Which of the 12 crystals of four elements reaches a mean nearest-neighbour distance of 2.09 Å, within 0.02 Å? To answer this, MACE-MPA-0 calculations in MACE are run for one candidate at a time. The table below lists the mean atomic mass, already known, for each candidate.

```
candidate    structure  mean atomic mass (u)
Sr2NbAuO6        Fm-3m                 56.11
Al2Ga3As4P         R3m                 59.38
MgTaNbO6       P-42_1m                 43.79
MnCo3Pd2Pt2       Pmmm                104.34
TiRuPb4O8         Cmmm                 78.98
CaLaGaO4          I4mm                 44.67
NaLaTi2O6         Cmmm                 35.36
In3SbAsP          Imm2                 95.35
Ba2SrSn3O9        Cmmm                 57.49
AlNi12SiGe2     I4/mmm                 56.54
ZrAlSiC         P4/mmm                 39.58
LaY2Sc3O9           Cm                 39.71
```

For crystals of four elements, earlier results point to a link: a higher mean atomic mass usually comes with a larger mean nearest-neighbour distance. The search uses this as a guide.

A first calculation, for ZrAlSiC, yields a mean nearest-neighbour distance of 2.41 Å. With the result too high, NaLaTi2O6 is chosen for its lower mean atomic mass of 35.36 u. It yields 2.09 Å. Its value matches the target of 2.09 Å within the tolerance, so the search ends here.